## Dependence of the density of InCuI4 (P-3m1) on biaxial strain in the (0001) plane

Using PBE+D3(BJ) in VASP, we search for the biaxial strain in the (0001) plane at which InCuI4 (P-3m1) has a density of 6.17 g/cm³, to within 0.01 g/cm³. Calculations are available only at -2.4, -1.2, 0, +1.2 and +2.4 %.

Starting at 0 %, we obtain 6.02 g/cm³.

It is known that stretching a crystal usually lowers its density. As the result was too low, the search moved to -2.4 % and obtained 6.17 g/cm³. The result meets the target of 6.17 g/cm³ within the tolerance, ending the search after two runs.